Which biaxial strain in the (0001) plane brings the volume per atom of NaScO2 (R-3m) to 12.233 Å³, within 0.040 Å³? The answer is sought with CHGNet 0.3.0 in the chgnet package. Calculations are available only at the following settings: -1.5, 0, +1.5 and +3 %.

At 0 %, the result is 11.942 Å³. So far the result is too low. It is known that stretching a crystal usually gives it more volume. The search therefore continues with +3 % and obtains 12.456 Å³. The linear estimate from the last two runs is about +1.7 %. We take +1.5 %, the nearest setting available, and obtain 12.206 Å³. That falls within the tolerance, which ends the search. It took three runs in total.

The table below lists every run described above, in the order in which it was made.

```
strain (%)  volume per atom (Å³)
0                         11.942
3                         12.456
1.5                       12.206
```